# The strain along [1-100] under uniaxial stress that gives MoAsI (R3m) a chosen volume per atom

The target is a volume per atom of 21.357 Å³ for MoAsI (R3m), within 0.020 Å³. The setting to vary is strain along [1-100] under uniaxial stress. Each run uses PBE+D3(BJ) in VASP. The settings at which a calculation may be performed are restricted to -1, 0, +1 and +2 %.

The first result is 21.246 Å³. It comes from the run at 0 %. So far the result was too low. It is known that stretching a crystal usually gives it more volume. That pointed to +2 % as the next setting. The run gave 21.487 Å³. The last two runs give a straight line. That line hits the target at roughly +0.9 %. So the next run is at +1 %. It yields 21.366 Å³. The value is close enough to the target. No further runs are needed.

The next table gathers the runs. Each row is one run, in the order it was made.

| strain (%) | volume per atom (Å³) |
|---|---|
| 0 | 21.246 |
| 2 | 21.487 |
| 1 | 21.366 |